**Setting the pressure to hit a target minimum direct gap for BeO (wurtzite)**

To find the pressure that gives BeO (wurtzite) a minimum direct gap of 8.468 eV (within 0.040 eV), I ran ABINIT with LDA at several settings. We can only run it at 0, 5, 10 and 20 GPa.

I started at 0 GPa. That gave 8.043 eV. My first run was at an end of the range. The value came out too low. That leaves settings on one side only, so I moved to 5 GPa. It gives 8.271 eV. From the last two runs, a linear estimate gives roughly 9.3 GPa. So I ran 10 GPa, the nearest setting. That gave 8.488 eV. This lies within the tolerance of the target. The search took three runs.